## Crystals that contain tin: selection by c-axis lattice thermal conductivity at 300 K

Search across 12 crystals that contain tin. Target c-axis lattice thermal conductivity at 300 K: 12.83 W/(m K) ± 0.60 W/(m K). Each candidate is run with PBEsol in VASP. For each candidate, transverse speed of sound is already known from earlier calculations:

```
candidate   structure  transverse speed of sound (km/s)
Ba2TiSnO6        P4mm                               3.8
SrSnB2O6          R-3                               3.3
LiSnBO4           I-4                               3.1
Si4GeSn         I-4m2                               3.7
SnS2            I-42d                               1.4
CdSnO3            R-3                               2.5
CdAg2SnTe4      I-42m                               1.5
Si7Sn           I-42m                               4.2
KSnAs          P6_3mc                               2.0
Si7Sn           P-4m2                               4.2
KSnSb          P6_3mc                               1.8
MgSnB2O6          R-3                               4.3
```

Earlier results for crystals that contain tin show that a higher transverse speed of sound mostly comes with a higher c-axis lattice thermal conductivity at 300 K. This guides the choice of candidate.

First candidate: KSnSb. C-axis lattice thermal conductivity at 300 K: 1.21 W/(m K). The result is below target, so SrSnB2O6, with a higher transverse speed of sound of 3.3 km/s, is next. It gives 5.36 W/(m K). Result too low. Next candidate Si7Sn (I-42m), transverse speed of sound 4.2 km/s, higher than before. Result 30.20 W/(m K). Linear estimate: transverse speed of sound near 3.6 km/s. Si4GeSn, at 3.7 km/s, is nearest among those left and gives 16.85 W/(m K). Search closed without a match. From the results so far and the selection rule, the wanted crystal should have a transverse speed of sound between 3.3 km/s and 3.7 km/s, but none of the untried candidates falls in that range. Closest result: 16.85 W/(m K) for Si4GeSn.